The search covers 10 crystals that contain oxygen for a density of 4.659 g/cm³ ± 0.100 g/cm³. Each candidate is calculated separately with PET-MAD-S 1.6 in UPET. The table gives the known mean atomic mass of every candidate.

```
candidate           mean atomic mass (u)
Ga2O3 (C2/m)                        37.5
MgSiSnO5 (Amm2)                     31.4
LiInIr4O8 (F-43m)                   72.8
La2ScAlO6 (P4/mmm)                  44.6
VWO5 (I4mm)                         45.0
Al4Bi2O9 (Pbam)                     44.7
Sr2HfTiO6 (P4/mmm)                  49.8
Al2Ga2SiO8 (C2/m)                   26.9
LaRhO3 (Pnma)                       58.0
SeO2 (P4_2/mnm)                     37.0
```

For crystals that contain oxygen, earlier results link a higher mean atomic mass to a higher density in most cases. This trend guides which candidate comes next.

1. Candidate one, SeO2, yields 5.228 g/cm³.
2. MgSiSnO5 follows, chosen for its lower mean atomic mass of 31.4 u. Result: 4.679 g/cm³.

The target is met within the tolerance, and this crystal ends the search.